Runs with PBEsol in VASP 6.6.1 determine at which pressure the mean nearest-neighbour distance of TaVO4 (Cmmm) comes to 1.953 Å, within 0.003 Å. Calculations can be run at 0, 5, 10, 15 and 20 GPa only.

First run at 15 GPa: 1.939 Å.

The value so far is too low. Since pressure usually brings the atoms closer together, the next run uses 10 GPa, which gives 1.955 Å. This meets the target within the tolerance. The search ends after two runs.